### Adjusting the biaxial strain in its plane to reach a target minimum direct gap in GeSe (single layer)

We look for the biaxial strain in its plane at which GeSe (single layer) has a minimum direct gap of 0.79 eV. A result within 0.01 eV of this counts as a match. All runs use PBEsol in VASP. We cannot choose any setting we like here. The only ones we can run are -1, 0, +1 and +2 %.

We begin at +2 %. This first run gives 1.04 eV. With +1 %, the next run gives 0.96 eV. We chose this setting because the first run, made at one end of the range, gave a value that was too high, which leaves only the settings on one side. If we draw a straight line through the last two results, it meets the target at roughly −1.1 %. We take the closest available setting, −1 %, and get 0.79 eV. Because this is within the tolerance, the search is finished after three runs.